This search finds the biaxial strain in the (0001) plane for which InBPN (P3m1) reaches a volume per atom of 13.506 Å³, with a tolerance of 0.030 Å³. Runs use PBEsol in GPAW. Permitted settings for the runs are -2.4, -1.6, -0.8 and 0 %. Intermediate values are not available.

At 0 %, the result is 13.674 Å³. Stretching a crystal usually gives it more volume. As the value is too high, -1.6 % is the next setting to try. It gives 13.304 Å³. A straight-line estimate gives about -0.73 %. The nearest setting, -0.8 %, yields 13.488 Å³. The result lies within the tolerance, and no further runs are needed.